We searched for the pressure that gave Si5SnC6 (P3m1) a density of 4.12 g/cm³, within 0.01 g/cm³. The calculations used PET-OMat-S in UPET. Runs were possible only at 0, 1.5, 3, 4.5 and 6 GPa.

We started at 1.5 GPa. The result was 4.05 g/cm³.

We had a value that was too low. The physics was clear: pressure raises the density. So 4.5 GPa came next. Its result was 4.11 g/cm³. This was within the tolerance. The search stopped.